Determination of the strain along [001] under uniaxial stress at which GaIn5As5N (Cm) attains a specified uniaxial stress

For GaIn5As5N (Cm), runs with LDA in SIESTA 5.4.2 were used to locate the strain along [001] under uniaxial stress that gives a uniaxial stress of -0.8 GPa ± 0.1 GPa. Results exist for the settings -1.5, -0.75, +0.75 and +1.5 % only. Intermediate settings were not computed.

A first calculation at +1.5 % gives 0.9 GPa. As more stretching needs more tensile stress, and the value obtained so far was too high, the search continued with +0.75 %. The result was 0.5 GPa. On a straight line through the last two results, the target lies at approximately -1.69 %. At -1.5 %, the closest available setting, the value is -0.8 GPa. With this result the target of -0.8 GPa is met within the tolerance, and the search ends.